Calculations with the unnamed code at the r2SCAN level are employed to determine the strain along [111] under uniaxial stress at which the mean nearest-neighbour distance of AlRh (CsCl type) equals 2.5666 Å within 0.0020 Å. In practice this question can only be addressed at -1.5, -1, -0.5 and 0 %, since these are the only settings at which runs are possible.

The search begins at 0 %, where the result is 2.5787 Å.

The result so far was too high, and since stretching a crystal usually moves its atoms apart, the next run used -0.5 %, which gave 2.5659 Å.

As this result falls within the tolerance around the target of 2.5666 Å, the search stopped at this point.

Exactly 2.5666 Å would, by interpolation between the runs, be attained near -0.473 %.